I had 12 crystals of space group R32 and wanted one with a Young's modulus of 190.19 GPa, give or take 10.00 GPa. Using PET-MAD-S 1.6 in UPET 0.3.1, I calculated the Young's modulus for one candidate after another. Here is the volume per atom of each candidate, as found in earlier calculations.

<table>
<tr><th>candidate</th><th>volume per atom (Å³)</th></tr>
<tr><td>BaSr3Si8</td><td>23.78</td></tr>
<tr><td>NbRu11</td><td>13.87</td></tr>
<tr><td>Zr3TeS2</td><td>20.18</td></tr>
<tr><td>W3P2N</td><td>13.03</td></tr>
<tr><td>Hf3W3Sb2</td><td>18.55</td></tr>
<tr><td>Ba2SrPt3Sb3</td><td>28.98</td></tr>
<tr><td>Ca2Si3B</td><td>18.30</td></tr>
<tr><td>NaLiMo2O6</td><td>10.80</td></tr>
<tr><td>Au5Sn</td><td>18.62</td></tr>
<tr><td>VW2N3</td><td>9.66</td></tr>
<tr><td>TaNb2C3</td><td>11.65</td></tr>
<tr><td>GaInS3</td><td>20.17</td></tr>
</table>

To pick the next candidate, I leaned on a pattern seen in earlier results for crystals of space group R32: where the volume per atom is larger, the Young's modulus is mostly lower.

1. First up is NbRu11, with a Young's modulus of 323.28 GPa.
2. The value is too high, so the next candidate has a larger volume per atom: Zr3TeS2, at 20.18 Å³, giving 190.45 GPa.

That meets the target of 190.19 GPa, so this crystal is the one.